The task in this exercise is to find the biaxial strain in the (010) plane that brings the volume per atom of SrHfNi4Si4 (C2/m) to 14.601 Å³, to within 0.050 Å³, using PBEsol as implemented in VASP. Calculations are available only at the following settings: -3, -1.5, 0, +1.5 and +3 %.

A first calculation at -3 % returns 13.948 Å³. Recall that stretching a crystal usually gives it more volume. The value so far being too low, the next run takes 0 %, and the result is 14.451 Å³. The linear estimate from the last two runs is about +0.9 %. Taking the nearest setting, +1.5 %, we find 14.696 Å³. The settings 0 % and +1.5 % are neighbours, and the target of 14.601 Å³ lies between their results, yet neither result is close enough. The nearer one is +1.5 %, with 14.696 Å³. A straight line between the two results reaches the target at about +0.9 %.